Among 10 crystals that contain antimony, we looked for one with a band gap of 1.003 eV, within 0.040 eV. The band gap was calculated with PBEsol+D3(BJ) in GPAW 26.7.0, candidate by candidate.

The formation energy of every candidate was already known from earlier calculations. Here they are.

| candidate | structure | formation energy (eV/atom) |
|---|---|---|
| BaMg2Sb2 | P-3m1 | -0.77 |
| Al3Sb2As | P3m1 | -0.11 |
| AlSb | zinc blende | -0.04 |
| Ag2AuSb | P-3m1 | 0.09 |
| AlIn2Sb2As | P3m1 | -0.06 |
| GaInSb2 | P3m1 | -0.01 |
| AlIn2Sb2P | P3m1 | -0.06 |
| Al4SbAs2P | Pmm2 | -0.29 |
| Ga3InSb4 | P3m1 | -0.03 |
| Ga3SbAsP | Pmm2 | -0.19 |

We relied on a trend seen in crystals that contain antimony. Where the formation energy was higher, the band gap was mostly smaller. The next candidate was picked on that basis. A first calculation on AlSb gave a band gap of 1.090 eV. That was too high. So a crystal with a higher formation energy came next: GaInSb2, with -0.01 eV/atom. It gave 0.000 eV. That was too low. So a crystal with a lower formation energy came next: Ga3InSb4, with -0.03 eV/atom. It gave 0.000 eV. The target window for formation energy was set at -0.04 eV/atom to -0.03 eV/atom. It followed from the earlier results and the rule that guided the search. No candidate left untried had a formation energy inside it. The nearest value was AlSb's, 1.090 eV. The search ended there.